The task: find the pressure at which W4Si7Ge (Amm2) has a lattice parameter a of 9.026 Å, within 0.005 Å. We calculate with r2SCAN in VASP. Here the calculation accepts only a few settings, namely 0, 2, 4 and 8 GPa.

We begin at 0 GPa, which gives 9.133 Å. So far the result is too high. We know that pressure usually shortens the lattice parameters. This points us to 2 GPa, and the run there gives 9.104 Å. A linear estimate from the last two runs points to about 7.4 GPa. We run at 8 GPa, the closest setting we have, and get 9.025 Å. The result matches 9.026 Å within the tolerance, which ends the search.